This search covers 10 crystals that contain sulfur. The goal is a minimum direct gap of 0.7 eV, within 0.1 eV. Candidates are calculated one at a time with PBE+D3(BJ) in VASP. Previous calculations provide the mean nearest-neighbour distance for all candidates. They are listed in the following table.

| candidate | mean nearest-neighbour distance (Å) |
|---|---|
| GaInS2 (Pm) | 2.38 |
| La2SeS2 (P-3m1) | 2.75 |
| Be3CS (P3m1) | 1.90 |
| MoS2 (P6_3/mmc) | 2.40 |
| CuBiSCl2 (Cmcm) | 2.55 |
| WMo3Te2Se3S3 (Pm) | 2.48 |
| Cu2WSe2S2 (Fmm2) | 2.30 |
| W2SeS3 (Pmm2) | 2.43 |
| Sb4SeS5 (Cm) | 2.70 |
| ZrHf3Se2S6 (Cm) | 2.56 |

Among crystals that contain sulfur, a larger mean nearest-neighbour distance mostly goes with a smaller minimum direct gap. This is known from earlier results. It guides the choice of candidates.

1. The first candidate is ZrHf3Se2S6. Its minimum direct gap comes out as 0.4 eV.
2. The result is below the target. The next candidate should have a smaller mean nearest-neighbour distance. We take W2SeS3, whose mean nearest-neighbour distance is 2.43 Å. It gives 1.2 eV.
3. A linear estimate from the last two results points to a mean nearest-neighbour distance near 2.51 Å. The closest remaining candidate is WMo3Te2Se3S3 (2.48 Å). The result is 0.8 eV.

This crystal meets the tolerance. The search ends after three runs.